This example searches 14 crystals of space group R-3m for a heat capacity at 300 K of 24.92 J/(K·mol of atoms), within 0.30 J/(K·mol of atoms). Using UPET with PET-OMAD-S, we calculate the candidates one by one. The following table lists the candidates together with their mean atomic mass, which is already known.

| candidate | mean atomic mass (u) |
|---|---|
| NaTiS2 | 33.7 |
| Al2PN | 24.7 |
| Lu2YB6 | 56.0 |
| KLuS2 | 69.5 |
| CsYTe2 | 119.3 |
| GaAlN2 | 31.2 |
| LuTlTe2 | 158.6 |
| LaOF | 58.0 |
| NaSbTe2 | 100.0 |
| TiTa2B6 | 52.7 |
| Sr2BrN | 67.3 |
| Ba2CuIO2 | 82.9 |
| Sr2HN | 47.6 |
| Lu2ZrB6 | 56.2 |

In earlier results for crystals of space group R-3m, the mean atomic mass and the heat capacity at 300 K have mostly risen together, so that a higher mean atomic mass usually means a higher heat capacity at 300 K. We follow this pattern when choosing the next candidate.

The first candidate is NaTiS2, with a heat capacity at 300 K of 23.12 J/(K·mol of atoms). That is too low, so the next candidate should have a higher mean atomic mass: Lu2YB6, at 56.0 u. It gives 18.20 J/(K·mol of atoms). Here the result for Lu2YB6 went the wrong way, against what the rule of thumb suggests. The mean atomic mass is therefore not all that counts. We continue with the search. As the value falls short of the target, a crystal with a higher mean atomic mass is chosen next. This is LuTlTe2, at 158.6 u, and the result is 24.99 J/(K·mol of atoms). That is close enough to 24.92 J/(K·mol of atoms), and the search ends with this crystal.